Target: a net spin moment per atom of 1.35 μB for Cr2HF (P-4m2), to within 0.02 μB, by varying the pressure. Calculations were done with PBE in FLEUR. Only 0, 1.5, 3 and 6 GPa can be used as settings for the runs.

We started at 6 GPa, which gives 0.99 μB. Starting from an extreme setting gave a value below the target. That leaves only the settings on one side, and 1.5 GPa comes next, at 1.31 μB. That step went the right way but not far enough, so we moved on to 0 GPa, which gives 1.36 μB. That falls within the tolerance, which ends the search after three runs. Interpolated between the runs, 0.30 GPa would give 1.35 μB exactly.

The full sequence of runs is set out below in the order in which they were made.

| pressure (GPa) | net moment per atom (μB) |
|---|---|
| 6 | 0.99 |
| 1.5 | 1.31 |
| 0 | 1.36 |